To find out at which strain along [001] under uniaxial stress the effective electron mass of Y3Si6N11 (P4bm) equals 1.889 mₑ within 0.001 mₑ, a series of PBE runs was made in VASP. Keep in mind that results exist only at -2, -1, +1 and +2 %.

We start at −1 %, which gives 1.886 mₑ.
This is too low. A single run can't tell us which way to move, so the next run is at +1 %, giving 0.983 mₑ.
The direction was wrong. Going the other way, the next run at −2 % gives 1.891 mₑ.
This search has no setting that works. The target of 1.889 mₑ sits between the results for −2 % and −1 %, which are next to each other among the available settings, and neither is close enough. Of the two, −2 % comes nearest with 1.891 mₑ. A linear interpolation gives about −1.6 % for the target.